The target is a mean nearest-neighbour distance of 2.4738 Å for MnFeCoNi5 (Pmm2), with a tolerance of 0.0005 Å, and the setting to be varied is the biaxial strain in the (001) plane. The calculations are done with PET-OMat-S in UPET. The calculations are possible at the settings 0, +1.2, +2.4 and +3.6 % and at no others.

Starting at 0 %, the calculation returns 2.4777 Å.

With the first run at an extreme setting and its value too high, all remaining choices lay on one side. Of these, +2.4 % was taken next. Its result was 2.4705 Å.

By a linear estimate from the two most recent runs, the target lies at about +1.3 %. The calculation at the nearest available setting, +1.2 %, gives 2.4738 Å.

This is within the tolerance, and the search ends here after three runs.